The pressure at which Sb2Te3 (R-3m) reaches a given lattice parameter a

At what pressure does the lattice parameter a of Sb2Te3 (R-3m) come to 4.1175 Å, within 0.0090 Å? This is answered by calculations with CHGNet 0.3.0+D3(BJ), carried out in the chgnet package. The data set contains runs for 0, 1.5, 3 and 4.5 GPa, and for no other settings.

The search starts at 0 GPa, where the result is 4.2274 Å. At this point the value is too high. The search continues on the side given by the fact that pressure usually shortens the lattice parameters, which leads to 1.5 GPa and a result of 4.1769 Å.

Following a straight line through the two most recent runs, the target would be met at roughly 3.3 GPa. At 3 GPa, the nearest setting, the result is 4.1200 Å. Since this falls within the tolerance, the search is complete.